Finding the biaxial strain in the (001) plane at which SrRuO3 (I4/mcm) has a desired mean nearest-neighbour distance

This study addressed the biaxial strain in the (001) plane required for a mean nearest-neighbour distance of 2.103 Å in SrRuO3 (I4/mcm), within 0.001 Å. The mean nearest-neighbour distance was calculated with PBE using GPAW 26.7.0. Only the settings -2.4, -1.2, 0, +1.2 and +2.4 % were available for the calculations.

The first run, at 0 %, gave 2.113 Å.

The value obtained so far was too high. Since stretching a crystal usually moves its atoms apart, the search moved to -1.2 %, which gave 2.104 Å. This value fell within the tolerance, so the search was concluded after two runs.